The task is to find the pressure at which La3Mn3Al2C2 (P-4m2) has a maximum atomic spin moment of 2.49 μB, to within 0.02 μB. Calculations with PBEsol, run in Quantum ESPRESSO 7.5, are used for this. The setting can take only the values 0, 4, 8 and 12 GPa, and each run uses one of these.

At 0 GPa, the starting point, the result is 2.72 μB. An extreme setting was used first, and the value it produced is above the target. Because no setting lies further out, the search proceeds inward to 4 GPa, which gives 2.61 μB. A linear estimate gives about 8.4 GPa. The next run uses the nearest available setting, 8 GPa, and yields 2.49 μB. This is within the tolerance, so the search ends.